# Selecting from crystals of space group Cmmm by bulk modulus

We calculate the bulk modulus of 16 crystals of space group Cmmm one after another, with MACE-MPA-0 in MACE 0.3.16, until one lands within 5.0 GPa of 77.5 GPa.

The table lists the volume per atom of every candidate, taken from earlier calculations.

```
candidate,volume per atom (Å³)
Co2NiPd,12.24
Mg5ZnO6,9.73
Zr3VN4,11.45
MnCrO4,9.87
La2AlGa3Ni2,20.05
GePbO4,12.14
MgNiF4,11.40
Mg3ZnO4,9.76
CoCuO4,9.51
MnFe2Ni5,11.33
CoCu2Ag,13.38
YCo4Ni,13.86
In3Ni2Cu,18.09
MgPdF4,13.03
TiSiGe2O8,9.46
ZnGe3O4,12.86
```

Earlier results on crystals of space group Cmmm guide the selection. Where the volume per atom is larger, the bulk modulus is mostly lower.

The first candidate is MgPdF4, with a bulk modulus of 91.0 GPa.

Since the value is too high, we choose YCo4Ni, whose volume per atom is larger at 13.86 Å³. Its result is 148.3 GPa.

Against the rule of thumb, YCo4Ni lands further from the target. The volume per atom is clearly not the only factor. Since the value is too high, we choose In3Ni2Cu, whose volume per atom is larger at 18.09 Å³. Its result is 86.6 GPa.

That is too high, so the next candidate has a larger volume per atom: La2AlGa3Ni2, at 20.05 Å³. It gives 75.3 GPa.

This is the crystal sought. The search takes four runs in all.